A search was made for the thickness of a film with (110) faces at which the ionisation energy of BP (zinc blende) equals 6.02 eV to within 0.01 eV, using HSE06@PBE as implemented in GPAW 26.7.0. The underlying structures are those obtained from an earlier relaxation with PBE. Only the settings 6.4, 8, 9.6 and 11.3 Å can be examined, as the runs are restricted to these values.

Starting at 8 Å, the calculation gives 6.13 eV. This is too high, and a single run does not show in which direction to move, so a second calculation is made at 6.4 Å. It gives 6.21 eV. The value moved away from the target, and the search therefore turns to 11.3 Å, on the opposite side, yielding 5.99 eV. Between 8 Å and 11.3 Å the value passes through the target, so 9.6 Å is chosen next. It gives 6.02 eV. This is close enough to the target of 6.02 eV, and the search ended after four runs.